## Finding the share of As replaced by Sb that gives AlGaInAs3 (Pm) a set Young's modulus

Goal: a Young's modulus of 61.0 GPa ± 1.0 GPa for AlGaInAs3 (Pm), by varying the share of As replaced by Sb. Calculations: PET-OMat-S+D3(BJ), UPET 0.3.1. The calculations can be run at 0, 33.3, 66.7, 83.3 and 100 % and at no other setting.

At 66.7 %: 67.2 GPa. The value exceeds the target. A second run at 33.3 %, to find the direction, gives 75.1 GPa. A linear estimate puts the target at about 93 %, so 100 % is next and gives 61.4 GPa. The result is close enough to 61.0 GPa, so the search is complete after three runs.

Each run described so far appears below, first to last.

| share replaced (%) | Young's modulus (GPa) |
|---|---|
| 66.7 | 67.2 |
| 33.3 | 75.1 |
| 100 | 61.4 |